This search goes through 10 films that contain silicon for an ionisation energy of 4.65 eV, within 0.10 eV. PW91 calculations in VASP treat one candidate at a time. All geometries come from an earlier relaxation with PBEsol.

Below is the band gap for each candidate, as found in earlier calculations.

```
candidate      crystal structure                    film  band gap (eV)
SiSnSeO3(010)                  –  9 Å, Se at the surface           0.71
SiGe3(11-20)                P3m1         9.9 Å, H-capped           1.15
Si3N4(0001)               P6_3/m                   5.8 Å           2.32
Si3GeC2(110)              C222_1                   9.1 Å           0.44
Si3C(100)                 Pmn2_1                  10.0 Å           0.48
HfSiO4(110)             I4_1/amd                  11.6 Å           4.62
SnSiO4(010)                    –   9 Å, O at the surface           2.04
Si3Ge(11-20)                 R3m         5.8 Å, H-capped           1.49
ZrSiO4(110)                F-43m                  11.7 Å           1.05
Ge2SiN4(010)              P2_1/m                   7.6 Å           0.97
```

For films that contain silicon, earlier results link a larger band gap to a higher ionisation energy in most cases, which helps pick the next candidate.

For Ge2SiN4(010), the first candidate, the ionisation energy comes out as 5.96 eV.

Too high. Next comes Si3GeC2(110), with a smaller band gap of 0.44 eV. Result: 4.70 eV.

The result lies within the tolerance, so this is the crystal being sought.